## Maximum zone-centre phonon frequency without LO shift among crystals that contain oxygen

Which of 9 crystals that contain oxygen has a maximum zone-centre phonon frequency without LO shift of 970.20 cm⁻¹, within 9.00 cm⁻¹? The maximum zone-centre phonon frequency without LO shift is calculated with r2SCAN+rVV10 in the unnamed plane-wave code, one candidate at a time. Earlier calculations give the mean nearest-neighbour distance of each candidate, listed below.

\begin{tabular}{lr}
\hline
candidate & mean nearest-neighbour distance (Å) \\
\hline
Ba2ZrGeO6 (Amm2) & 2.08 \\
ScAlCu2O4 (P-3m1) & 1.88 \\
SnO (P4/nmm) & 2.22 \\
Lu2Hf2O7 (Fd-3m) & 2.11 \\
Li2NbBiO6 (R-3) & 1.96 \\
In2Ge2O7 (C2/m) & 1.81 \\
CdMoTeO6 (P-42\_1m) & 1.86 \\
ScPb2SbO6 (P4/mmm) & 2.15 \\
TaInPb2O6 (P4/mmm) & 2.15 \\
\hline
\end{tabular}

The search draws on a trend seen earlier for crystals that contain oxygen: a larger mean nearest-neighbour distance mostly comes with a lower maximum zone-centre phonon frequency without LO shift.

The search begins with Li2NbBiO6, which gives 779.05 cm⁻¹.

Below target, so the search moves to In2Ge2O7, with a smaller mean nearest-neighbour distance (1.81 Å), and obtains 1024.99 cm⁻¹.

Joining the last two results by a straight line gives a mean nearest-neighbour distance of roughly 1.84 Å. Among those left, CdMoTeO6 is nearest at 1.86 Å. It yields 967.17 cm⁻¹.

This crystal fits the requirement within the tolerance, which completes the search after three runs.